This workflow looks for the biaxial strain in the (0001) plane that brings the density of CaZnCdS3 (P3m1) to 3.34 g/cm³, with a tolerance of 0.01 g/cm³. The calculations use PET-OMat-S in UPET 0.3.1. Calculations are possible at -2, -1, 0, +1 and +2 %. Settings in between these values are not covered.

The first run, at 0 %, gives 3.38 g/cm³. The current result is too high. Since stretching a crystal usually lowers its density, the next setting is chosen on the side that corrects this, which is +2 %. It gives 3.30 g/cm³.

From the last two runs, a linear estimate puts the target at about +1.0 %. The run is made at +1 %, the nearest available setting, and gives 3.34 g/cm³. With this result inside the tolerance, the workflow stops, having used three runs in total.